At what isotropic strain is the band gap of ZrO2 (fluorite) equal to 4.3 eV, within 0.1 eV? r2SCAN calculations in the unnamed plane-wave code give the answer. The available settings are -4.29, -2.13, -1.38 and 0 %, and no others can be run.

First run: 0 %, result 3.9 eV. Starting at the extreme setting left a value that is too low. Every remaining setting lies on one side. The next run uses -1.38 % and gives 4.0 eV. A linear estimate from the last two runs puts the target near -5.52 %. The closest setting, -4.29 %, gives 4.3 eV. Close enough to the target. Search finished after three runs.